The task: among 11 crystals that contain tantalum, find one with a formation energy of −1.198 eV/atom, within 0.040 eV/atom. Each candidate takes a PET-OMat-S calculation in UPET, run one after another. We start from the volume per atom values of the candidates, which come from earlier calculations:

| candidate | volume per atom (Å³) |
|---|---|
| TaNbN2 (P2/m) | 11.008 |
| TaMnSi4 (C2/m) | 13.257 |
| TiTaCo3Ru3 (P4mm) | 13.194 |
| Ta5NbN6 (Cm) | 11.596 |
| Ta4Nb3MoC6 (Pm) | 12.371 |
| TaV2Ge6 (C222) | 15.424 |
| Ta6Al7 (R-3m) | 16.314 |
| Hf2TiTaN4 (Cmmm) | 10.974 |
| SrMgTa2N4 (I-4m2) | 12.165 |
| TiTaSi3Ge (C2) | 14.894 |
| TaWCN (P4/mmm) | 10.739 |

We can use a trend from earlier results: in crystals that contain tantalum, a larger volume per atom usually comes with a higher formation energy.

We start with Hf2TiTaN4. Its formation energy comes out as −1.577 eV/atom. Too low. We pick a crystal with a larger volume per atom, SrMgTa2N4 (12.165 Å³), and get −0.767 eV/atom. Fitting a straight line to the last two points suggests a volume per atom of about 11.531 Å³. The candidate closest to that is Ta5NbN6 (11.596 Å³): −1.170 eV/atom. That is close enough to the target of −1.198 eV/atom, so this crystal is the answer.